Selection from crystals that contain sulfur on the basis of density

The aim was to find which of 11 crystals that contain sulfur has a density of 4.21 g/cm³ to within 0.20 g/cm³. Candidates were calculated one after another with VASP at the PBEsol+D4 level. The following table gives the known mean atomic mass for each candidate.

```
candidate,mean atomic mass (u)
MoS2 (P6_3/mmc),53.4
ZnS (P6_3mc),48.7
TlS (rock salt),118.2
MnS (rock salt),43.5
BaS (rock salt),84.7
CdS (zinc blende),72.2
CdS (rock salt),72.2
MoS2 (R-3m),53.4
ZnS (zinc blende),48.7
Hf2S (P6_3/mmc),129.7
WS2 (P6_3/mmc),82.7
```

The choice of the next candidate was based on earlier results for crystals that contain sulfur, according to which a higher mean atomic mass is mostly accompanied by a higher density. For CdS (rock salt), the first candidate, the density was calculated as 6.28 g/cm³. Since the value exceeded the target, ZnS (P6_3mc), with a lower mean atomic mass of 48.7 u, was calculated next, yielding 4.28 g/cm³. Agreement within the tolerance was thereby obtained, and the search among the crystals was ended after two runs.